Using LAMMPS 22 Jul 2025 with rigid-ion Morse, we calculate the volume per atom of 11 crystals of four elements one at a time, until one reaches 11.7 Å³ within 0.2 Å³. Each candidate's mean atomic mass is known beforehand and given below.

```
candidate,mean atomic mass (u)
MgZrAl2O6 (Pmma),26.5
Sr2TiSnO6 (P4/mcc),43.8
Zn4SiGeO8 (I-4),35.0
CaZnSn2O6 (R3),43.9
Ba4MgZr5O15 (Cmmm),50.8
ZrTiMn2O6 (R3),34.5
Ba7CaSn8O24 (Pm-3m),58.4
ZrSiSn2O8 (P3m1),40.4
ZrSiGe2O8 (Immm),32.7
MgZnSi2O6 (R3),24.2
Ba2TiSnO6 (Fm-3m),53.7
```

Among crystals of four elements, a higher mean atomic mass has mostly gone with a larger volume per atom in earlier results, and the search uses this as a guide.

1. First up is Sr2TiSnO6: 12.8 Å³.
2. With the result too high, we turn to ZrSiSn2O8, which has a lower mean atomic mass (40.4 u). Result: 26.5 Å³.
3. Against expectation, ZrSiSn2O8 took the value away from the target. Clearly more than mean atomic mass matters here, and the search goes on. With the result too high, we turn to MgZnSi2O6, which has a lower mean atomic mass (24.2 u). Result: 9.2 Å³.
4. A linear estimate based on the last two results gives a mean atomic mass of about 26.5 u. Of the remaining crystals, MgZrAl2O6 is closest at 26.5 u, and its result is 9.7 Å³.
5. A straight line through the last two results puts the target at a mean atomic mass of about 35.7 u. Of the candidates left, Zn4SiGeO8 comes nearest with 35.0 u, and it gives 11.7 Å³.

Here the search ends, since this is the crystal that was looked for.